At what share of Sb replaced by As is the density of Li3Sb (P6_3/mmc) 2.859 g/cm³, to within 0.030 g/cm³? We find out with AM05 calculations in VASP. Runs are possible only at 0, 33.3, 50, 83.3 and 100 %.

A run at 0 % opens the search with 3.019 g/cm³.

The first run uses the setting at one end of the range and gives a value that is too high. Only settings on one side remain, so 33.3 % comes next. It gives 2.866 g/cm³. That is within the tolerance. The search ends after two runs.